This part searches for a value of the strain along [110] under uniaxial stress that brings the uniaxial stress of Cu3AsS4 (P-43m) to −1.7 GPa. Results within 0.2 GPa count as a match. The method is PBEsol, and the program is the unnamed code. We were limited to runs at -2, -1, +1 and +2 %.

The first calculation is at +1 %. The result is 0.8 GPa. So far the result is too high. Since more stretching needs more tensile stress, the next setting should be −1 %. The run with −1 % gives −0.8 GPa. Following a straight line through the last two points, the target lies near −2.1 %. The next run is therefore at −2 %. It gives −1.7 GPa. This value is close enough to −1.7 GPa. No further runs are needed.